Aim: among 10 cadmium-doped crystals, find one with a change in volume per atom of 0.79 %, within 0.10 %. Candidates are calculated one by one with SevenNet-l3i5 in SevenNet 0.13.0.

The distance to the site's neighbours of every candidate is already known from earlier calculations. The values are these.

```
candidate    crystal structure                      defect  mean distance to neighbours (Å)
Ta6AgAu                   Pm-3  Cd-doped, cell of 32 atoms                           2.9565
InCuO2                P6_3/mmc  Cd-doped, cell of 32 atoms                           2.3186
Lu2MgS4                 spinel  Cd-doped, cell of 28 atoms                           2.5615
ZnGeO3                    Pnma  Cd-doped, cell of 40 atoms                           2.2352
MnCu2SnS4                I-42m  Cd-doped, cell of 32 atoms                           2.5473
Ag2Au7                   P-31m  Cd-doped, cell of 27 atoms                           2.9425
In2Au3Pd6Bi             I4/mmm  Cd-doped, cell of 24 atoms                           3.0161
AlFe                 CsCl type  Cd-doped, cell of 32 atoms                           2.5710
GaAlN2                    P3m1  Cd-doped, cell of 32 atoms                           2.1751
In4AsP3                     Cm  Cd-doped, cell of 32 atoms                           2.6025
```

Earlier results suggest a rule for cadmium-doped crystals. Those with a larger distance to the site's neighbours mostly show a smaller change in volume per atom, and the next candidate is picked accordingly.

The first candidate is Cd-doped ZnGeO3, with a change in volume per atom of 1.58 %. That is too high, so next comes a crystal with a larger distance to the site's neighbours: Cd-doped Lu2MgS4, at 2.5615 Å. It gives 0.81 %. The crystal matches the target of 0.79 %, so no further crystals need checking.